Which pressure brings the lattice parameter a of BaZrAl2O6 (R32) to 5.255 Å? We accept results within 0.005 Å. Each run is done with VASP 6.6.1 at the r2SCAN level. Runs can be done at 0, 3, 6 and 12 GPa and nowhere else. Any answer has to come from one of these settings.

The first run, at 0 GPa, gives 5.344 Å. So far the result is too high. From physics, pressure usually shortens the lattice parameters. The next setting is chosen on the side this points to. 3 GPa gives 5.318 Å. From a linear estimate, the target lies at about 10.3 GPa. We pick 12 GPa, the nearest available setting, and get 5.253 Å. This value is close enough to the target of 5.255 Å. The search took three runs.